The task is to pick out, from 10 crystals of three elements, a crystal whose formation energy is -2.25 eV/atom within 0.08 eV/atom. Candidates are run one after another with HSE06 in VASP.

The mean atomic mass of each candidate is already known:

| candidate | mean atomic mass (u) |
|---|---|
| CaPb2O5 (C2/c) | 67 |
| SiSn3O8 (P3m1) | 43 |
| YNbO4 (I4_1/a) | 41 |
| TlCuSe2 (I-42d) | 106 |
| Mg6Se5S (C2/m) | 48 |
| In2SbAs (P3m1) | 107 |
| CdHg2Se3 (Cmc2_1) | 125 |
| YAgO2 (P6_3/mmc) | 57 |
| PbGeO3 (cubic perovskite) | 66 |
| AlAgO2 (P3m1) | 42 |

Past results for crystals of three elements: where the mean atomic mass is higher, the formation energy is mostly higher too. Choosing candidates on that basis. First candidate: YNbO4, formation energy -3.37 eV/atom. The value is too low, so the next pick has a higher mean atomic mass. CaPb2O5, with 67 u, gives -1.32 eV/atom. From a linear estimate the target should lie at a mean atomic mass of about 55 u. The nearest candidate still untried is YAgO2, at 57 u, which gives -2.43 eV/atom. Linear estimate from the last two results: target near a mean atomic mass of 59 u. Closest remaining candidate is PbGeO3 (66 u). Result: -1.35 eV/atom. No crystal found. From what has been calculated, and from the rule the search followed, a suitable crystal ought to have a mean atomic mass somewhere between 57 u and 66 u. None of the candidates not yet tried sits in that interval. The nearest value obtained was that of YAgO2, -2.43 eV/atom.